**Finding the pressure that gives NiPdSi2 (P2_1) a chosen density**

We look for the pressure at which NiPdSi2 (P2_1) has a density of 7.577 g/cm³. A result within 0.020 g/cm³ of this counts as a match. All runs use PBEsol in the unnamed code. Before we look for an answer, keep in mind that calculations can only be run at a fixed set of settings, namely 0, 4, 8 and 12 GPa.

The search starts at 0 GPa, where the result is 7.281 g/cm³. At this point the result is too low. Here a basic fact helps us: pressure raises the density. Following it, we choose 4 GPa for the next run and obtain 7.437 g/cm³. The last two runs define a straight line, and that line reaches the target near 7.6 GPa. The closest setting on offer is 8 GPa. It gives 7.581 g/cm³. This is close enough to the target of 7.577 g/cm³, so the search ends after three runs.